For TiN (rock salt), which strain along [110] under uniaxial stress gives a volume per atom of 9.48 Å³ within 0.01 Å³? Calculations with r2SCAN in VASP 6.6.1 decide. Runs can be made only at -1, -0.5, 0, +0.5 and +1 %.

First run, at 0 %: 9.53 Å³. The value is too high. Given that stretching a crystal usually gives it more volume, the appropriate next setting is −1 %. The run with −1 % gives 9.48 Å³. That meets the target of 9.48 Å³ within the tolerance, so no further run is needed.